Which of 14 films with (100) faces has an electron affinity of 1.98 eV, within 0.10 eV? The electron affinity is calculated with PBEsol in the unnamed code, one candidate at a time. The table lists the band gap of each candidate, taken from earlier calculations.

| candidate | crystal structure | film | band gap (eV) |
|---|---|---|---|
| YTaO4(100) | P2_1 | 10.2 Å | 3.013 |
| PbClF(100) | P4/nmm | 10.2 Å | 3.444 |
| YAl4N5(100) | C2/m | 13.0 Å | 0.162 |
| Al5As2P3(100) | Imm2 | 5.9 Å | 0.275 |
| WO3(100) | P4/ncc | 10.5 Å | 1.490 |
| Li2SO4(100) | P2_1/c | 8.1 Å | 5.943 |
| Cu2GeTeS2(100) | Imm2 | 7.8 Å | 0.186 |
| KLaHf2O6(100) | I-42m | 8.5 Å | 3.619 |
| CoSbS(100) | Pmn2_1 | 3.6 Å | 0.234 |
| SrO2(100) | Cmcm | 5.2 Å | 2.499 |
| PbSbS2Br(100) | C2/m | 6.8 Å | 0.327 |
| Ga5Sb3As2(100) | Imm2 | 4.2 Å | 1.103 |
| KLaTi2O6(100) | I-42m | 5.5 Å | 3.128 |
| Cd3Hg2SeS4(100) | I-4m2 | 8.3 Å | 0.974 |

Among films with (100) faces, a larger band gap has mostly gone with a smaller electron affinity in earlier results. The choice of candidates follows this.

Ga5Sb3As2(100) is calculated first and gives an electron affinity of 3.89 eV.

The value lies above the target. Next comes KLaTi2O6(100), which has a larger band gap, namely 3.128 eV, and gives 2.00 eV.

The calculation for KLaTi2O6(100) gives 2.00 eV, which meets the target.